The Poisson's ratio of AlGaO3 (R3m) is to be brought to 0.3163, within 0.0010, by adjusting the biaxial strain in the (0001) plane. Each setting is calculated with PBE+D3(BJ) using Quantum ESPRESSO. Calculations are available only at the following settings: -1, -0.5, 0, +0.5 and +1 %.

Starting at 0 %, the result is 0.3090. This is too low, and one run does not show which way to move, so a second run is made at -0.5 %. It gives 0.3050. A linear estimate based on the last two runs gives about +0.91 %. Taking the nearest available setting, +1 %, the result is 0.3324. With the target bracketed by 0 % and +1 %, the next setting is +0.5 %, which lies between them. The value there is 0.3166. The result agrees with the target of 0.3163 within the tolerance, so the search stops here. Interpolated between the runs, the setting for exactly 0.3163 is about +0.480 %.